Biaxial strain in the (010) plane and the minimum direct gap of Si2N2O (Cmc2_1)

The task is to find the biaxial strain in the (010) plane at which the minimum direct gap of Si2N2O (Cmc2_1) reaches 6.829 eV, within 0.040 eV. HSE06@PBE calculations in GPAW provide the answer. These calculations use structures previously relaxed with PBEsol. We can run calculations only at -3.6, -2.4, -1.2 and 0 %.

The first run, at −2.4 %, gives 6.931 eV. That lies above the target. One run cannot show which way to move, so the next run goes to 0 % and gives 6.504 eV. The target lies between the results at −2.4 % and 0 %, so the next run uses −1.2 %, between them. It gives 6.720 eV. No setting meets the tolerance. The target of 6.829 eV lies between the results for the neighbouring settings −2.4 % and −1.2 %, but neither result comes close enough. The nearer one is −2.4 %, with 6.931 eV, and a straight line between the two results reaches the target at about −1.8 %.